Which pressure puts the minimum direct gap of AlBN2 (P-6m2) at 2.42 eV, allowing 0.02 eV either way? Runs with PBE+D3 in Quantum ESPRESSO 7.5 provide the answer. Runs were possible at a fixed set of values, namely 0, 1.5, 3 and 4.5 GPa.

At 4.5 GPa, the first calculation yields 2.07 eV.

The first run sat at one end of the range of settings, and its result came out too low. That leaves settings on one side only. The next run, at 3 GPa, gives 2.16 eV.

By a linear estimate, the target lies near −1.3 GPa. The next run uses the closest setting, 0 GPa. It returns 2.42 eV.

This meets the target closely enough, and the search ends.

The table below lists every run described above, in the order in which it was made.

| pressure (GPa) | minimum direct gap (eV) |
|---|---|
| 4.5 | 2.07 |
| 3 | 2.16 |
| 0 | 2.42 |